At what strain along [010] under uniaxial stress does the volume per atom of Si2Ge9Sn (Cm) reach 24.98 Å³, to within 0.04 Å³? We answer this with calculations using optB88-vdW in CP2K 2026.2. In this exercise the calculations can be carried out only at the settings 0, +1.5, +3 and +4.5 %, so the answer must be chosen from among these values.

Starting at 0 %, we find 24.47 Å³. At this stage the value is too low. It is known that stretching a crystal usually gives it more volume, and so the setting +1.5 % should bring the value closer to the target. The run gives 24.72 Å³. Drawing a straight line through the last two results, we expect the target near +3.1 %. We therefore run at +3 %, the closest setting available, and obtain 24.97 Å³. That is close enough to 24.98 Å³ to meet the tolerance, and the search is therefore finished.